Question: at which pressure does the lattice parameter a of Sr2TiO4 (I4/mmm) reach 3.849 Å, within 0.003 Å? Calculations with PET-OMAD-S in UPET 0.3.1 answer it. Runs are possible only at 0, 2, 4 and 8 GPa.

A first run at 0 GPa yields 3.869 Å.

The value so far is too high. Since pressure usually shortens the lattice parameters, the next run uses 2 GPa, which gives 3.850 Å.

With this result inside the tolerance, the search is complete.